Calculations with PET-OMat-S in UPET 0.3.1 were used to determine at which pressure the density of La3Ti2N3O4 (I-4m2) comes to 6.3 g/cm³, within 0.1 g/cm³. Runs are available at 0, 4, 8 and 12 GPa and at no other settings, which means the setting in question can only be one of these.

At 8 GPa, the first value obtained is 6.6 g/cm³. It is known that pressure raises the density. With the current value too high, this pointed the search toward 4 GPa, and the run there gave 6.5 g/cm³.

Continuing in the same direction, the next run at 0 GPa gives 6.3 g/cm³. That is close enough to 6.3 g/cm³ to fall within the tolerance, and no further runs were needed.